**A crystal with the wanted formation energy among crystals of space group P6_3/mmc**

Goal: find which of 8 crystals of space group P6_3/mmc has a formation energy of -0.91 eV/atom, within 0.10 eV/atom. We calculate the formation energy one candidate at a time with PBE+U in VASP. The mean atomic mass is already known for every candidate:

\begin{tabular}{lr}
\hline
candidate & mean atomic mass (u) \\
\hline
Rb2CrSn3O9 & 48 \\
Gd2OsRe3 & 177 \\
Rb3Co2F9 & 39 \\
Mn2CrInO5 & 40 \\
Rb3MgNi2F9 & 38 \\
Eu3Ni7BC & 74 \\
Gd3Y2Zn2 & 111 \\
Rb3Fe2F9 & 39 \\
\hline
\end{tabular}

Among crystals of space group P6_3/mmc, a higher mean atomic mass mostly goes with a higher formation energy, according to earlier results. The search uses this to pick candidates.

1. We start with Rb3Co2F9 and get -2.63 eV/atom.
2. The result lies below the target. Next is Eu3Ni7BC, whose mean atomic mass is higher (74 u), and it yields -0.16 eV/atom.
3. Linear estimate: a mean atomic mass of about 63 u. Nearest remaining candidate: Rb2CrSn3O9 (48 u). Result: -1.92 eV/atom.

The search ends with no match after three runs. Judging by the results and the guiding rule, the wanted mean atomic mass lies between 48 u and 74 u, but the untried candidates offer nothing there. The best result remains -0.16 eV/atom for Eu3Ni7BC.